### Setting the minimum direct gap of SiO2 (P3_221) through the thickness of a film with (0001) faces

The task is set for SiO2 (P3_221). At which thickness of a film with (0001) faces does its minimum direct gap come to 3.62 eV, within 0.01 eV? Calculations with PBEsol in VASP are used to answer this. No settings other than 5.4, 9.1, 12.7 and 16.3 Å can be used for the runs.

A first run at 16.3 Å gives 3.86 eV. Too high a value was returned by the first run. That run had been made at an extreme setting. For this reason the remaining candidates all lie on one side, and 12.7 Å is taken next. The result is 3.82 eV. The step went the right way. It fell short, so 9.1 Å is taken next. It gives 3.75 eV. The target is approached but not reached. A run further on, at 5.4 Å, gives 3.62 eV. The result is close enough to 3.62 eV, and the search is complete.